Which shear strain between [110] and [001] gives the wanted mean nearest-neighbour distance for AlNi (CsCl type)

The task is to find the shear strain between [110] and [001] at which the mean nearest-neighbour distance of AlNi (CsCl type) reaches 2.455 Å, within 0.003 Å. Calculations with AM05 in VASP answer it. Settings are fixed in advance. They are 0, +1.5, +3 and +4.5 %, and runs are possible at these only.

First run: at 0 %, the value is 2.479 Å. No setting lies past the one used first. That first value was too high. The search can therefore move in one direction only. It moves to +1.5 %, which gives 2.461 Å.

The change helped but was not enough. A run further on, at +4.5 %, gives 2.426 Å. The results at +1.5 % and +4.5 % bracket the target. So +3 %, which lies between, is tried next. It gives 2.444 Å. No available setting reaches 2.455 Å within the tolerance. The target lies between the results of +1.5 % and +3 %, which are neighbours. Of these, +1.5 % is closer, at 2.461 Å. The line joining the two results meets the target at about +2.0 %.

All runs are collected below. The order is the order of calculation.

| strain (%) | mean nearest-neighbour distance (Å) |
|---|---|
| 0 | 2.479 |
| 1.5 | 2.461 |
| 4.5 | 2.426 |
| 3 | 2.444 |